Which of 12 crystals of space group P4/mmm has a maximum zone-centre phonon frequency without LO shift of 634 cm⁻¹, within 20 cm⁻¹? I calculated the maximum zone-centre phonon frequency without LO shift with rev-vdW-DF2 in CP2K 2026.2, one candidate at a time. Before choosing, it helps to look at the volume per atom of the candidates, which earlier calculations have already supplied. The table below gathers them.

| candidate | volume per atom (Å³) |
|---|---|
| TiAlC2 | 10.00 |
| BaPd2Sb2 | 26.55 |
| CaYSbS | 26.90 |
| AlCoAg2 | 14.88 |
| SiH2Se | 13.81 |
| K3BaSe2I | 43.57 |
| K2PdCl4 | 28.68 |
| ZrTiC2 | 11.71 |
| K3BaSe2Cl | 39.60 |
| K3BaSe2Br | 41.01 |
| ZrNbC2 | 12.13 |
| CuAu | 14.77 |

For crystals of space group P4/mmm, earlier results show a clear tendency: a larger volume per atom mostly comes with a lower maximum zone-centre phonon frequency without LO shift. I let this guide the choice.

First up is AlCoAg2, with a maximum zone-centre phonon frequency without LO shift of 261 cm⁻¹. The value is too low, so the next candidate has a smaller volume per atom: ZrTiC2, at 11.71 Å³, giving 639 cm⁻¹. This crystal fits the target of 634 cm⁻¹, and I stopped there after two runs.